At which biaxial strain in the (10-10) plane does ZnTe (wurtzite) reach a mean nearest-neighbour distance of 2.654 Å, within 0.001 Å? Runs with r2SCAN in the unnamed code answer this. We can compute at -2.4, -1.2, 0, +1.2 and +2.4 %, and at no setting in between.

First run at 0 % gives 2.647 Å. Current result: too low. Because stretching a crystal usually moves its atoms apart, +2.4 % is the setting to try next. The run gives 2.654 Å. The target is met within tolerance after two runs. No further runs.